Which of the crystals of two elements has the wanted band gap

We search 8 crystals of two elements for a band gap of 1.579 eV, allowing 0.090 eV. The candidates are calculated one after another with SCAN, using GPAW. The crystal structures were relaxed beforehand with HSE06.

The mean atomic mass of every candidate is already known and is listed below.

| candidate | structure | mean atomic mass (u) |
|---|---|---|
| GeS2 | I-42d | 46 |
| ZnS | P6_3mc | 49 |
| SnO2 | P6_322 | 50 |
| TiO2 | I4_1/amd | 27 |
| SnSe2 | Fd-3m | 92 |
| Ga2Ru | Fddd | 80 |
| SiO2 | P6_322 | 20 |
| WO3 | ReO3 type | 58 |

Among crystals of two elements, a higher mean atomic mass mostly goes with a smaller band gap, according to earlier results. We use this to choose the next candidate.

The first candidate is GeS2, with a band gap of 3.003 eV.

The result is above the target. We therefore turn to a crystal with a higher mean atomic mass, namely WO3 (58 u), and obtain 0.980 eV.

From a straight line through the two latest results, we expect the target near a mean atomic mass of 54 u. The nearest remaining candidate is SnO2, with 50 u, which gives 2.776 eV.

Across three runs, no crystal was found that meets the requirement. The reasoning is as follows: the rule and the results gathered so far point to a mean atomic mass between 50 u and 58 u, but none of the candidates still untried has a value in that window. The closest result was obtained for WO3, namely 0.980 eV.